Setting the minimum optical phonon frequency of GeSe (single layer) by strain along a shortest lattice vector under uniaxial stress

At what strain along a shortest lattice vector under uniaxial stress does the minimum optical phonon frequency of GeSe (single layer) reach 21.0 cm⁻¹, within 2.0 cm⁻¹? We answer this with PBEsol calculations in VASP 6.6.1. Only 0, +0.75, +1.5 and +2.25 % can be used as settings for the runs.

We started at 0 %, which gives 71.8 cm⁻¹. Starting from an extreme setting gave a value above the target. That leaves only the settings on one side, and +0.75 % comes next, at 63.4 cm⁻¹. The change was in the right direction but too small, so the next run is at +1.5 %, giving 47.1 cm⁻¹. From the last two runs, a linear estimate gives roughly +2.70 %. The run at +2.25 %, the closest available, yields 22.2 cm⁻¹. That falls within the tolerance, which ends the search after four runs.